Calculations with PBEsol in Quantum ESPRESSO are used to determine the biaxial strain in the (001) plane at which the band gap of Ba3ZrTi2O9 (P4/mmm) comes to 1.882 eV, within a tolerance of 0.004 eV. Runs can be made at -3.6, -2.4, -1.2 and 0 %, but not at values in between or beyond these.

Starting at 0 %, we obtain 1.799 eV.

With the first setting at the end of the range giving a value that is too low, there is only one direction left in which to look. The search therefore continues with -2.4 %, which yields 1.868 eV.

Moving further in the same direction, to -3.6 %, follows from the last step having come up short. The result there is 1.883 eV.

With this result inside the tolerance, the search stops, having taken three runs in total.

By interpolating between the results, we estimate that 1.882 eV exactly would correspond to about -3.52 %.